The aim is to determine the pressure at which the lattice parameter a of Co2Ni2Pd (R-3m) reaches 2.521 Å to within 0.003 Å. The question is addressed through calculations with PBEsol in VASP. Runs were possible at 0, 5, 10 and 20 GPa only, and the discussion below is confined to these settings.

A first run is made at 0 GPa, yielding 2.538 Å. At 5 GPa, the calculation gives 2.520 Å. This setting was selected because the preceding value was too high and because pressure usually shortens the lattice parameters. With this result, the target of 2.521 Å is met within the tolerance, and the search concludes after two runs. An interpolation between the runs places the exact value of 2.521 Å at approximately 4.72 GPa.